Our search covers 13 crystals with the Heusler structure that contain nickel. The target is a density of 7.51 g/cm³ with a tolerance of 0.10 g/cm³. Each step is one calculation with r2SCAN in VASP.

The mean atomic mass of every candidate is known beforehand and is shown below.

```
candidate  mean atomic mass (u)
ZrGaNi2                    69.6
TiGaNi2                    58.7
HfAlNi2                    80.7
Ni2AgGe                    74.5
TiInNi2                    70.0
MgNi2Sn                    65.1
TiZnNi2                    57.7
MnAlNi2                    49.8
MnGaNi2                    60.5
InNi2Ag                    85.0
Al2NiRu                    53.4
TiAlNi2                    48.1
AlGaNi2                    53.5
```

In earlier results for crystals with the Heusler structure that contain nickel, crystals with a higher mean atomic mass mostly show a higher density. The choice of candidate follows this trend. We start the search with MnGaNi2 and obtain 8.38 g/cm³. Too high. To bring the value down, we move to a lower mean atomic mass. The next candidate is Al2NiRu with 53.4 u, and it gives 7.09 g/cm³. A straight line through the last two results puts the target at a mean atomic mass of about 55.7 u. Of the crystals left, TiZnNi2 comes nearest, with 57.7 u. It gives 7.79 g/cm³. Following the straight line through the last two results leads to a mean atomic mass near 56.0 u. The best match left is AlGaNi2, at 53.5 u. Its value is 7.54 g/cm³. The result lies within the tolerance, so we have found the crystal we wanted after four runs.